Finding a target band gap among films that contain barium

We search 9 films that contain barium for a band gap of 2.1 eV, within 0.1 eV, running r2SCAN+D3(BJ) in the unnamed code on a single candidate at each step. The following table lists the mean nearest-neighbour distance for each candidate, taken from earlier calculations.

```json
[
  {"candidate": "Ba2HfSe4(100)", "crystal structure": "I4/mmm", "film": "12.8 Å", "mean nearest-neighbour distance (Å)": 2.7711},
  {"candidate": "BaBiClO2(100)", "crystal structure": "Cmcm", "film": "8.7 Å", "mean nearest-neighbour distance (Å)": 2.4205},
  {"candidate": "BaAgBi(11-20)", "crystal structure": "P6_3/mmc", "film": "9.8 Å", "mean nearest-neighbour distance (Å)": 3.0133},
  {"candidate": "BaCu2As2(100)", "crystal structure": "I4/mmm", "film": "6.3 Å", "mean nearest-neighbour distance (Å)": 2.5452},
  {"candidate": "BaTiS4(001)", "crystal structure": "C2/c", "film": "5.6 Å", "mean nearest-neighbour distance (Å)": 2.3069},
  {"candidate": "BaCdPF(100)", "crystal structure": "P4/nmm", "film": "13.1 Å", "mean nearest-neighbour distance (Å)": 2.5933},
  {"candidate": "Ba3MoO6(010)", "crystal structure": "C2/m", "film": "6.0 Å", "mean nearest-neighbour distance (Å)": 2.1088},
  {"candidate": "BaSe2(010)", "crystal structure": "C2/c", "film": "7.2 Å", "mean nearest-neighbour distance (Å)": 2.6790},
  {"candidate": "BaMo3Te3(0001)", "crystal structure": "P6_3/m", "film": "11.4 Å", "mean nearest-neighbour distance (Å)": 2.8090}
]
```

The search draws on earlier results for films that contain barium, which show that a larger mean nearest-neighbour distance mostly comes with a smaller band gap.

1. The search begins with Ba2HfSe4(100). Its band gap comes out at 1.0 eV.
2. The result lies below the target. We move to a smaller mean nearest-neighbour distance and take BaBiClO2(100) (2.4205 Å), which yields 2.1 eV.

That identifies the crystal in question, which ends the search after two runs.